# Setting the minimum direct gap of NaLaZr2O6 (I-42m) by adjustment of biaxial strain in the (001) plane

For NaLaZr2O6 (I-42m), the biaxial strain in the (001) plane is varied until the calculated minimum direct gap equals 3.442 eV within 0.010 eV. All runs use PBEsol in SIESTA. Prior to these calculations, all structures were relaxed with PBE. Only the following settings can be evaluated: -2, -1, 0, +1 and +2 %.

The starting point is 0 %. The result there is 3.595 eV.

With the value too high and only one run available, the correct direction is unknown. A run at +2 % gives 3.447 eV. The result is close enough to the target, and the search stops after two runs.